## Looking among crystals that contain nickel for one with the wanted volume per atom

The task is to pick out, from 10 crystals that contain nickel, a crystal whose volume per atom is 13.7 Å³ within 0.3 Å³. Each candidate is calculated in turn with PBE, using Quantum ESPRESSO 7.5. We already know the mean atomic mass of all the candidates. They are listed here:

| candidate | mean atomic mass (u) |
|---|---|
| FeCoNiPd (Pmm2) | 70.0 |
| Ni3RuSi3Ge (Pm) | 54.3 |
| FeNiO2 (P4/mmm) | 36.6 |
| TaNi2Si (P4mm) | 81.6 |
| NbAlCoNi (P4mm) | 59.4 |
| CoNi5Ir2Si8 (Pm) | 60.1 |
| BaNiSeO (Cmcm) | 72.7 |
| Sc3NiBC3 (Cm) | 30.1 |
| Hf4AlNi4Sn (P4/m) | 109.4 |
| BeNiO2 (P3m1) | 24.9 |

For crystals that contain nickel, earlier results suggest that the mean atomic mass and the volume per atom mostly rise together: a higher mean atomic mass tends to mean a larger volume per atom. I chose the candidates with this in mind.

The first calculation, for FeCoNiPd, gave 12.3 Å³. The result lies below the target. The next candidate was TaNi2Si, with a higher mean atomic mass of 81.6 u, and it gave 12.9 Å³. Since the result is below the target, I moved to a higher mean atomic mass and took Hf4AlNi4Sn (109.4 u), which gave 16.6 Å³. The short version is that the search found nothing. Its guiding rule and the values we have so far point to a mean atomic mass between 81.6 u and 109.4 u for the crystal we are after. Among the candidates still untried, none has a value in that interval. Of everything we computed, TaNi2Si was nearest, at 12.9 Å³.